# The isotopically pure lattice thermal conductivity at 300 K of CdF2 (fluorite) as a function of the pressure

The question here is at which pressure the isotopically pure lattice thermal conductivity at 300 K of CdF2 (fluorite) comes to 8.92 W/(m K), to within 0.30 W/(m K). Calculations with PBEsol in Quantum ESPRESSO 7.5 are used to find it. For this question, results are available only for 0, 3, 6, 9 and 12 GPa.

Our starting point is 0 GPa. There the result is 3.87 W/(m K). Since the first run sat at an extreme setting and gave too low a value, only one direction is left to search. The next run used 3 GPa. It gave 5.33 W/(m K). A straight line through the last two runs reaches the target at about 10.4 GPa. The nearest setting available is 9 GPa, which gives 8.84 W/(m K). This value is close enough to the target, so the search is finished.